Sn3Se2S4 (single layer): setting the band gap by changing the biaxial strain in its plane

The target is a band gap of 1.788 eV for Sn3Se2S4 (single layer), with a tolerance of 0.007 eV. The biaxial strain in its plane is varied, and each setting is calculated with HSE06@PBE in GPAW. The structures used here were relaxed with r2SCAN before these calculations were made. Only the values 0, +0.75, +1.5 and +3 % can be sampled in the calculations.

The starting point is 0 %. It gives 1.722 eV. Run one used the outermost setting, and the value came out too low. The remaining settings are all on one side. The search moved to +1.5 %. This run gave 1.765 eV. From a straight line through the last two points, the target lies at about +2.30 %. The run at +3 % gives 1.802 eV. No setting meets the target. The settings +1.5 % and +3 % are neighbours, and the target of 1.788 eV lies between their results. Neither result is within the tolerance. The closest is +3 %, with 1.802 eV. A straight line between the two results reaches the target at about +2.43 %.